### Selecting from crystals of three elements by elastic constant C11

One at a time, 11 crystals of three elements are calculated with r2SCAN+D3(BJ) in the unnamed code until one has an elastic constant C11 of 136.12 GPa, within 10.00 GPa. The formation energy of the candidates, taken from earlier calculations, is listed below.

| candidate | formation energy (eV/atom) |
|---|---|
| MoSiSn (P3_212) | 0.007 |
| PdTeSe (P-3m1) | -0.310 |
| Ga2SeS (P-6m2) | -0.748 |
| LiCuS (half-Heusler) | -0.899 |
| Sc3In2N5 (I4/mmm) | -1.343 |
| GaGeTe3 (P-31m) | -0.155 |
| LiMgBi (half-Heusler) | -0.339 |
| In2TeSe (R3m) | -0.540 |
| Lu2Zr2O7 (Fd-3m) | -3.748 |
| Bi2Sb2S3 (R-3m) | -0.339 |
| ScInN2 (R-3m) | -1.108 |

Among crystals of three elements, a higher formation energy mostly goes with lower values of elastic constant C11, according to earlier results. The search uses this. The first candidate is Ga2SeS, with an elastic constant C11 of 112.91 GPa. Too low. Moving to a lower formation energy, the next candidate is LiCuS (-0.899 eV/atom), which yields 128.60 GPa. This crystal is the one looked for, found after two runs.